The question here is which of 15 crystals that contain zinc has a maximum zone-centre phonon frequency without LO shift of 171.3 cm⁻¹, within 30.0 cm⁻¹. I calculated the maximum zone-centre phonon frequency without LO shift for one candidate at a time with SevenNet-l3i5 in SevenNet. I list below the volume per atom of the candidates, as known from earlier calculations.

| candidate | structure | volume per atom (Å³) |
|---|---|---|
| MgZnBr4 | Cmmm | 28.001 |
| Zn6Al3GaO12 | Cm | 11.075 |
| Zn5SnTe6 | P3m1 | 31.556 |
| Zn2FeSi | Heusler | 14.164 |
| ZnPbTeSe | R3m | 29.783 |
| Zn2CuO3 | C2 | 12.197 |
| Mg3Zn3W2N8 | Pm | 12.990 |
| Zn4SiGeO8 | P3m1 | 11.427 |
| Zn2Hg2SeS3 | P3m1 | 24.366 |
| ZnPtO3 | Cmcm | 10.770 |
| Mg4ZnO5 | R-3m | 9.751 |
| Mg2Zn2OF6 | Pmmn | 11.151 |
| HfZnO3 | R3c | 11.887 |
| Mg5Zn2O7 | I4/mmm | 9.816 |
| MgZn2CuO4 | P3m1 | 12.195 |

For crystals that contain zinc, earlier results indicate that the maximum zone-centre phonon frequency without LO shift is mostly lower where the volume per atom is larger. I chose the candidates accordingly.

I began with Zn6Al3GaO12, which gave 735.2 cm⁻¹. To bring the value down, I chose ZnPbTeSe, whose volume per atom is larger at 29.783 Å³. Its result was 177.6 cm⁻¹. Its value matches the target of 171.3 cm⁻¹ within the tolerance, so this is the crystal I was looking for.